Which of 10 crystals of the ReO3 type has a lattice parameter a of 4.62 Å, within 0.05 Å? The lattice parameter a is calculated with r2SCAN in VASP 6.6.1, one candidate at a time.

The mean atomic mass of each candidate is already known and is listed below.

```
candidate  mean atomic mass (u)
WS3                        70.0
Cu3N                       51.2
ScF3                       25.5
WO3                        58.0
Au3N                      151.2
AlCl3                      33.3
YBr3                       82.2
WSe3                      105.2
AlF3                       21.0
ReO3                       58.6
```

The choice is guided by a trend seen earlier for crystals of the ReO3 type. Those with a higher mean atomic mass mostly show a larger lattice parameter a. The search begins with YBr3, whose lattice parameter a is 5.56 Å. Since the value lies above the target, we take AlF3, whose mean atomic mass is lower at 21.0 u. Its result is 3.59 Å. From the last two results, a straight line meets the target at a mean atomic mass of roughly 53.0 u. Among those left, Cu3N is nearest with 51.2 u, and its result is 3.79 Å. The value falls short, so the next choice is WS3, with a higher mean atomic mass of 70.0 u. It comes out at 4.66 Å. The result is within the tolerance. This is the crystal we were searching for.